Goal: a volume per atom of 29.079 Å³ (tolerance 0.050 Å³) for Zn3CdTe4 (Cm), by adjusting the biaxial strain in the (001) plane. Method: Stillinger-Weber in LAMMPS. Calculations can be carried out at -2.25, -1.5, -0.75 and 0 % and at no other setting.

Starting point: 0 %, result 29.687 Å³.

So far the result is too high. It is known that stretching a crystal usually gives it more volume. On that basis I continued with −1.5 %, which gave 29.218 Å³.

The linear estimate from the two latest runs is −1.94 %. Taking the nearest setting, −2.25 %, I obtained 28.985 Å³.

This search stops without a setting that meets the tolerance. The target of 29.079 Å³ falls between the results of the adjacent settings −2.25 % and −1.5 %, and neither is close enough. The best available is −2.25 %, which gave 28.985 Å³. A linear estimate between them places the target at about −1.95 %.